**Finding a target density among crystals that contain cobalt**

Target: a density of 16.00 g/cm³, tolerance 0.40 g/cm³, among 15 crystals that contain cobalt. The calculations use r2SCAN in VASP and treat one candidate at a time. For every candidate, the mean atomic mass is known in advance:

```json
[
  {"candidate": "CoSn", "structure": "P6/mmm", "mean atomic mass (u)": 88.8},
  {"candidate": "CoC", "structure": "rock salt", "mean atomic mass (u)": 35.5},
  {"candidate": "TiCo", "structure": "CsCl type", "mean atomic mass (u)": 53.4},
  {"candidate": "TiCo", "structure": "zinc blende", "mean atomic mass (u)": 53.4},
  {"candidate": "CoP", "structure": "P4/mmm", "mean atomic mass (u)": 45.0},
  {"candidate": "ZrCo3B2", "structure": "P6/mmm", "mean atomic mass (u)": 48.3},
  {"candidate": "AlCo", "structure": "CsCl type", "mean atomic mass (u)": 43.0},
  {"candidate": "Ce2CoH", "structure": "Fd-3m", "mean atomic mass (u)": 85.0},
  {"candidate": "CoIr", "structure": "WC type", "mean atomic mass (u)": 125.6},
  {"candidate": "CoW", "structure": "rock salt", "mean atomic mass (u)": 121.4},
  {"candidate": "CoSi", "structure": "P2_13", "mean atomic mass (u)": 43.5},
  {"candidate": "AlCo3", "structure": "Cu3Au type", "mean atomic mass (u)": 50.9},
  {"candidate": "Co3Si", "structure": "P6_3/mmc", "mean atomic mass (u)": 51.2},
  {"candidate": "CoSi2", "structure": "fluorite", "mean atomic mass (u)": 38.4},
  {"candidate": "CoSi", "structure": "CsCl type", "mean atomic mass (u)": 43.5}
]
```

Earlier results on crystals that contain cobalt guide the selection. Where the mean atomic mass is higher, the density is mostly higher as well.

For CoW, the first candidate, the calculation gives 14.23 g/cm³. The result falls short of the target. We move to a higher mean atomic mass and pick CoIr (125.6 u), which gives 16.14 g/cm³. This is the crystal sought. The search takes two runs in all.